For VMoN2 (P-3m1), we search for the biaxial strain in the (0001) plane that gives a volume per atom of 9.012 Å³ within 0.030 Å³. The calculations use PBEsol in SIESTA 5.4.2. The available settings are -2.4, -1.2, 0, +1.2 and +2.4 %, and no others.

The search begins at 0 %, where the result is 9.181 Å³. The current result is too high. It is known that stretching a crystal usually gives it more volume. The search accordingly steps to −2.4 %, where the value becomes 8.843 Å³. A linear estimate from the last two runs places the target near −1.2 %. We run at −1.2 %, the closest setting available, and obtain 9.010 Å³. This meets the target: at −1.2 %, the result is 9.010 Å³, after three runs in total.